Among 10 crystals that contain nitrogen, I looked for one with a density of 4.339 g/cm³, within 0.200 g/cm³. I calculated the density with r2SCAN in VASP, one candidate at a time.

Here are the candidates with their mean atomic mass, which I had before the search.

<table>
<tr><th>candidate</th><th>structure</th><th>mean atomic mass (u)</th></tr>
<tr><td>TaN</td><td>NiAs type</td><td>97</td></tr>
<tr><td>GdN</td><td>I4mm</td><td>86</td></tr>
<tr><td>MoN2</td><td>P4/mbm</td><td>41</td></tr>
<tr><td>In3P2N</td><td>P3m1</td><td>70</td></tr>
<tr><td>ZrBrN</td><td>P-3m1</td><td>62</td></tr>
<tr><td>YN</td><td>zinc blende</td><td>51</td></tr>
<tr><td>MgIn2N2</td><td>R-3m</td><td>56</td></tr>
<tr><td>AlN</td><td>rock salt</td><td>20</td></tr>
<tr><td>ZrTiN2</td><td>R-3m</td><td>42</td></tr>
<tr><td>GaAl3N4</td><td>P3m1</td><td>26</td></tr>
</table>

In my earlier results for crystals that contain nitrogen, those with a higher mean atomic mass mostly also have a higher density. I used this to guide the choice, but only within crystals that contain nitrogen. The first candidate was In3P2N. Its density came out as 5.243 g/cm³. Too high. I picked ZrBrN next, with a lower mean atomic mass of 62 u, and obtained 4.254 g/cm³. Since this result is within the tolerance, I stopped here. This is the crystal the search was for.